Among 9 point defects in crystals that contain indium, we are looking for one with a maximum gap near the Fermi level of 1.658 eV, within 0.040 eV. We compute the maximum gap near the Fermi level for one crystal after another, using PBE in SIESTA 5.4.2. Each candidate's distance to the site's neighbours is already known from earlier calculations, and the table collects them:

```
candidate,crystal structure,defect,mean distance to neighbours (Å)
Sc4Al2InN7,R3m,4.76% O,2.28
Ga2In5P7,Imm2,"Sn-doped, cell of 28 atoms",2.63
InHF2,P4/mmm,"Zr-doped, cell of 32 atoms",1.99
In5AsP4,I-4m2,10% Cd,2.59
Sc2InN3,P-3m1,"C-doped, cell of 24 atoms",2.30
InGaZnO4,R3m,"F-doped, cell of 28 atoms",2.20
In2O3,R-3c,12.5% Si,1.89
ScInSi2O7,C2,"N-doped, cell of 33 atoms",1.70
AlInP2,P3m1,16.7% Zn,2.44
```

Earlier results for point defects in crystals that contain indium show that those with a larger distance to the site's neighbours mostly have a smaller maximum gap near the Fermi level, and we use this to guide the choice.

Starting with In5AsP4 with 10% Cd, the maximum gap near the Fermi level is 0.263 eV.

As the result falls short of the target, N-doped ScInSi2O7, with a smaller distance to the site's neighbours of 1.70 Å, is calculated next and gives 1.656 eV.

So this crystal is the one we wanted, and we are done.